Target: an ionisation energy of 5.28 eV, within 0.08 eV, among 11 films with (110) faces that contain chlorine. Each candidate is calculated in turn with PBE in GPAW.

Earlier calculations give the mean nearest-neighbour distance for every candidate, as listed below.

```
candidate	crystal structure	film	mean nearest-neighbour distance (Å)
KCl(110)	rock salt	9.0 Å	3.079
KNa2Cl3(110)	–	8 Å, Na at the surface	3.091
RbNaICl(110)	P4mm	6.5 Å	2.920
CsRbClF(110)	P4mm	9.5 Å	2.867
NaCl(110)	rock salt	16.1 Å	2.785
ZnCl2(110)	I-42d	6.2 Å	2.204
Cs2PbCl6(110)	Fm-3m	7.7 Å	2.797
LiCl(110)	rock salt	3.6 Å	2.307
CsTlBrCl(110)	P4mm	13.7 Å	3.136
Li2BrCl(110)	P4/mmm	21.4 Å	2.593
NaLiCl2(110)	–	8 Å, Li at the surface	2.529
```

Guided by earlier results for films with (110) faces that contain chlorine, where a larger mean nearest-neighbour distance mostly came with a lower ionisation energy, the search picks candidates accordingly.

ZnCl2(110) was calculated first and gives 7.64 eV.

Next, KNa2Cl3(110), picked for its larger mean nearest-neighbour distance of 3.091 Å because the last value was too high. It returns 6.05 eV.

With the result too high, the search moves to CsTlBrCl(110), whose mean nearest-neighbour distance is 3.136 Å, a larger value. It yields 5.16 eV.

Search status: closed without a match. Based on the results so far and the rule guiding the search, the wanted crystal should have a mean nearest-neighbour distance between 3.091 Å and 3.136 Å. None of the untried candidates falls in that range. The closest result was that of CsTlBrCl(110), at 5.16 eV.